The target is a band gap of 1.139 eV for W3MoO12 (I4mm), within 0.003 eV, and the setting to be found is the strain along [100] under uniaxial stress. All runs use G0W0@r2SCAN in VASP. All calculations used structures that had been relaxed beforehand with r2SCAN. Runs are possible at -2.4, -1.2, 0, +1.2 and +2.4 % and at no other setting.

A first run at 0 % gives 1.087 eV. That is below the target, but one point does not tell which way to go. A run at -2.4 % gives 1.145 eV. With the target between the results at -2.4 % and 0 %, the run at -1.2 % comes next and gives 1.129 eV. The search ends without a setting inside the tolerance. Settings -2.4 % and -1.2 % are neighbours, and their results bracket 1.139 eV without either falling within range. Of the two, -2.4 % comes closest with 1.145 eV. Interpolating linearly between them puts the target at about -1.9 %.